The task is to find the share of Ge replaced by Si at which TiCoGe (P31m) has a formation energy of −0.7964 eV/atom, allowing a deviation of 0.0100 eV/atom. To do so, we perform calculations with PBE in the unnamed plane-wave code. The calculations can be carried out only at the following settings: 0, 33.3, 66.7 and 100 %.

A first calculation is made at 33.3 %. The result is −0.6564 eV/atom. The value is above the target, but one run alone does not show which way to move. A second run at 100 % yields −0.7899 eV/atom. The value of −0.7899 eV/atom at 100 % lies within the tolerance of the target, −0.7964 eV/atom, so no further runs are required. The search took two runs.